The biaxial strain in the (001) plane needed for a given volume per atom of CaSn3Se2S2 (P4/mmm)

For CaSn3Se2S2 (P4/mmm), the task is to find the biaxial strain in the (001) plane at which the volume per atom comes to 23.870 Å³, give or take 0.090 Å³. The runs were done with PET-OMAD-S in UPET 0.3.1. Keep in mind that we can only run the calculations at -2, -1, 0, +1 and +2 %, so the answer has to be one of those settings.

A first run at 0 % gives 24.811 Å³.

The current result is too high, and stretching a crystal usually gives it more volume. Putting those two together, the next setting to try was -1 %. It gave 24.366 Å³.

If the value changed linearly, the target would be reached near -2.1 %. So the next run is at -2 %, the nearest setting available, giving 23.931 Å³.

Since this is within the tolerance, the search is finished, with three runs in total.